Which of the crystals of space group I4/mcm has the density we want

We're looking through 12 crystals of space group I4/mcm for a density of 14.14 g/cm³, with a tolerance of 0.30 g/cm³. The density of each candidate is calculated with PET-OMat-S in UPET as we go. Here is the mean atomic mass of each candidate, which is already known:

```
candidate  mean atomic mass (u)
NaGaS2                    39.21
Ta2Si                    129.99
Fe5SiB2                   41.12
SrMnO3                    38.11
CrCdF4                    40.07
AlTlF4                    51.23
Co2Ir                    103.36
Tl2Pt                    201.28
Ni2B                      42.73
TlSe                     141.68
In2Pt                    141.57
MgHg2N2                   90.70
```

Going by earlier results for crystals of space group I4/mcm, those whose mean atomic mass is higher mostly have a density that is higher. That steers the next pick.

The first candidate is Ni2B, and it gives 8.12 g/cm³. Below the target. Next is Ta2Si, whose mean atomic mass is higher at 129.99 u, giving 13.33 g/cm³. Drawing a straight line through these two points, the target falls near a mean atomic mass of 143.56 u. Closest among the remaining crystals is TlSe (141.68 u), which gives 7.74 g/cm³. That didn't go as expected. With TlSe we landed further from the target, so clearly the mean atomic mass isn't all that matters. Next comes Tl2Pt, chosen for its higher mean atomic mass of 201.28 u because the last result was too low, and it yields 14.21 g/cm³. This is the crystal that meets 14.14 g/cm³, and we stop.